To find the crystal among 12 crystals of space group Cc that contain sulfur whose longitudinal speed of sound is 4.479 km/s, within 0.060 km/s, the candidates were calculated one by one with the unnamed plane-wave code at the PBEsol level.

From earlier calculations, the volume per atom is available for every candidate, as shown in the following table.

```
candidate    volume per atom (Å³)
In2SeS2                      26.4
CdAg2SnTe3S                  30.2
InCuSeS                      22.3
AlGaTeS2                     25.0
MgAg2SnTe3S                  29.9
GaCuSeS                      19.8
GaCuTeS                      22.1
NaH3SO5                      10.8
Al2TeSeS                     26.3
GaInTeS2                     28.1
Ag2HgSnTe3S                  30.4
In2TeS2                      28.7
```

Previous results for crystals of space group Cc that contain sulfur reveal a tendency for a larger volume per atom to accompany a lower longitudinal speed of sound, and the candidates were chosen with this in mind.

Starting with In2TeS2, the longitudinal speed of sound comes out as 2.940 km/s. The value is below the target, so the search moves to a candidate with a smaller volume per atom. This is GaCuSeS, whose volume per atom is 19.8 Å³, and it gives 4.932 km/s. The last two results give a straight line that reaches the target at a volume per atom of roughly 21.8 Å³, and GaCuTeS, whose volume per atom of 22.1 Å³ is nearest among those left, gives 4.503 km/s. That is within the tolerance, which identifies this crystal as the one being searched for.